Band gap of SiC (zinc blende) tuned by thickness of a hydrogen-capped film with (110) faces

The question was at which thickness of a hydrogen-capped film with (110) faces the band gap of SiC (zinc blende) came to 3.72 eV, within 0.05 eV. This was answered by HSE06@PBE calculations in GPAW. Before these runs, the structures had been relaxed using PBEsol. The runs were limited to 4.6, 7.7, 10.8 and 13.9 Å. No other settings were possible.

The series began at 10.8 Å, with a result of 2.75 eV.

Too low. With only one point the direction was not known, so a second run followed at 4.6 Å, giving 3.70 eV.

This result was close enough to the target of 3.72 eV, within the tolerance, and the search was finished.